Locating the pressure at which V2O3 (R-3c) reaches a set maximum lasting d-shell moment

Using w2dynamics with PBEsol+DMFT, we vary the pressure for V2O3 (R-3c) until its maximum lasting d-shell moment comes to 1.532 μB, within 0.009 μB. The crystal structures had been relaxed with r2SCAN before these calculations. The calculations assume a paramagnet at 600 K. The setting can take the values 0, 3, 6 and 9 GPa, and runs at intermediate settings are not possible.

A first run at 9 GPa yields 1.503 μB. Run one was made at the edge of the available settings. Its value was too low, which leaves settings on one side only. Setting 6 GPa comes next and gives 1.550 μB. Between the neighbouring settings 6 GPa and 9 GPa, the result passes 1.532 μB, but neither setting lands within the tolerance. The best available is 6 GPa, which gives 1.550 μB. Interpolating linearly between the two results gives an estimate of about 7.1 GPa.